There are 14 crystals that contain aluminium to choose from. The target is a maximum zone-centre phonon frequency without LO shift of 275 cm⁻¹, with a tolerance of 20 cm⁻¹. The candidates are calculated one after another with PET-OMAD-S in UPET 0.3.1. The following table gives the mean atomic mass of each candidate, which is already known.

| candidate | mean atomic mass (u) |
|---|---|
| Ta6AlPt (Pm-3) | 163.5 |
| Al3PtRh2 (Cmmm) | 80.3 |
| Al2InBi2As (Cm) | 110.3 |
| Al5BiSb4 (I-4m2) | 83.1 |
| Al4SbAs2P (P-42m) | 51.3 |
| Zr2AlRh4As (R-3m) | 87.0 |
| Sc3AlInN5 (R3m) | 34.7 |
| Al3SbAs2 (Imm2) | 58.8 |
| ZrAl3 (Cu3Au type) | 43.0 |
| Ta6AlSb (Pm-3) | 154.3 |
| AlGa5N6 (Cm) | 38.3 |
| AlCu2IN2 (I-4m2) | 51.5 |
| Y2ScAlN4 (Pmm2) | 38.2 |
| AlIn5Sb4As2 (P3m1) | 103.2 |

Earlier results for crystals that contain aluminium show a trend. Those with a higher mean atomic mass mostly have a lower maximum zone-centre phonon frequency without LO shift. We use this to guide the choice. The first candidate is Zr2AlRh4As. Its maximum zone-centre phonon frequency without LO shift comes out as 331 cm⁻¹. The value lies above the target. A crystal with a higher mean atomic mass is therefore next. This is AlIn5Sb4As2, at 103.2 u. The result is 339 cm⁻¹. The result for AlIn5Sb4As2 moved away from the target, against the rule of thumb. So the mean atomic mass is not all that counts. The search continues. Since the value is too high, the search moves to a higher mean atomic mass. The next candidate is Ta6AlSb, with 154.3 u. It gives 274 cm⁻¹. The target of 275 cm⁻¹ is met within the tolerance. The search over crystals took three runs.